### Searching crystals that contain molybdenum for a chosen formation energy

Calculations with vdW-DF-C09 in SIESTA 5.4.2 search 10 crystals that contain molybdenum for a formation energy of -0.562 eV/atom, within 0.060 eV/atom, one candidate at a time.

The table below collects the mean nearest-neighbour distance of every candidate, taken from earlier calculations.

```json
[
  {"candidate": "Re3MoO12 (P4/mmm)", "mean nearest-neighbour distance (Å)": 1.87},
  {"candidate": "In2MoO6 (P-31m)", "mean nearest-neighbour distance (Å)": 1.99},
  {"candidate": "ReMo3S8 (Pmm2)", "mean nearest-neighbour distance (Å)": 2.40},
  {"candidate": "FeMoPbP (Pm)", "mean nearest-neighbour distance (Å)": 2.41},
  {"candidate": "TiReMo2S8 (Imm2)", "mean nearest-neighbour distance (Å)": 2.40},
  {"candidate": "Nb3AlPtMo3 (Pmm2)", "mean nearest-neighbour distance (Å)": 2.58},
  {"candidate": "MoTeSe (Pm)", "mean nearest-neighbour distance (Å)": 2.62},
  {"candidate": "ZrMoTe8 (P422)", "mean nearest-neighbour distance (Å)": 2.88},
  {"candidate": "HfMoSi (Ima2)", "mean nearest-neighbour distance (Å)": 2.61},
  {"candidate": "ReMoSe2S2 (P3m1)", "mean nearest-neighbour distance (Å)": 2.45}
]
```

Earlier results for crystals that contain molybdenum show that those with a larger mean nearest-neighbour distance mostly have a higher formation energy, and this guides the choice of the next candidate.

For the first candidate, TiReMo2S8, the calculation gives -1.185 eV/atom.

The result falls short of the target. We turn to a crystal with a larger mean nearest-neighbour distance, HfMoSi with 2.61 Å, and obtain -0.557 eV/atom.

With -0.557 eV/atom, HfMoSi meets the target after two runs.